A value of the biaxial strain in the (0001) plane is sought for which HfS2 (CdI2 type) has a mean nearest-neighbour distance of 2.4951 Å, within 0.0010 Å. The mean nearest-neighbour distance is calculated with LDA using SIESTA. No settings other than -3, -2, -1 and 0 % are available for runs.

At 0 %, a value of 2.5099 Å is obtained.

So far the value is too high. It is known that stretching a crystal usually moves its atoms apart, and the search is therefore moved to −2 %, where 2.4957 Å results.

The target of 2.4951 Å is thus reached within the tolerance, and the search ends here.